The goal is a volume per atom of 13.620 Å³ for Rh3Si2 (P-3m1), with a tolerance of 0.040 Å³. We vary the biaxial strain in the (10-10) plane and calculate each case with PBEsol in GPAW. Only a fixed set of settings can be run: -3, -1.5, 0, +1.5 and +3 %.

The search begins at +3 %, and this run gives 14.275 Å³.

Here the result is too high. Since stretching a crystal usually gives it more volume, we can tell where to look rather than guess. The next run uses +1.5 %, and it yields 14.044 Å³.

From the last two points, a straight line predicts the target at roughly −1.3 %. At −1.5 %, the nearest available setting, we get 13.616 Å³.

We are now within the tolerance, and the search is complete.